I look among 10 crystals of space group Cm for one with a mean nearest-neighbour distance of 2.4438 Å, within 0.0200 Å. Each candidate is calculated separately with PBE+D3(BJ) in VASP. Below is the mean atomic mass of all candidates, known before the search.

| candidate | mean atomic mass (u) |
|---|---|
| Sc2Te2Se | 84.82 |
| BiSb3Te5S | 124.43 |
| AlInS3 | 47.60 |
| ZnSnO2 | 54.02 |
| In3Se2S | 89.08 |
| TiMoS4 | 45.34 |
| MoTeSe | 100.84 |
| In2BiSbTe6 | 132.60 |
| Sn4Se3S5 | 72.67 |
| Sb4TeSe3S2 | 91.57 |

I choose the candidates using a trend from earlier results: among crystals of space group Cm, the mean nearest-neighbour distance is mostly larger where the mean atomic mass is higher.

My first calculation is for In2BiSbTe6, which gives 2.9835 Å. The result is above the target. I therefore choose Sn4Se3S5, with a lower mean atomic mass of 72.67 u, and get 2.6236 Å. This is too high, so I take a crystal with a lower mean atomic mass next: ZnSnO2, whose mean atomic mass is 54.02 u. It gives 2.0966 Å. At this point I have to report that the search found nothing. From the rule I followed and the results collected, the mean atomic mass of the wanted crystal should lie between 54.02 u and 72.67 u. No candidate still on my list has a mean atomic mass in that range. For comparison, the closest result was Sn4Se3S5's, 2.6236 Å.